The question is at which pressure the minimum direct gap of GaCuO2 (R-3m) comes to 1.855 eV, within 0.030 eV. It was answered by calculations with PBEsol using ABINIT. Only the values 0, 2.5, 5 and 10 GPa can be sampled in the calculations.

A first run was made at 5 GPa and gave 1.776 eV.

As the value was too low and the direction of change was not yet known, a second run was made at 2.5 GPa. It gave 1.704 eV.

A straight line through the last two runs reaches the target at about 7.7 GPa. The nearest available setting, 10 GPa, gave 1.912 eV.

The search ended without a suitable setting. The target of 1.855 eV lies between the results for the neighbouring settings 5 GPa and 10 GPa, but neither is within the tolerance. The closer of the two is 10 GPa, with 1.912 eV, and a straight line between the two results reaches the target at about 7.9 GPa.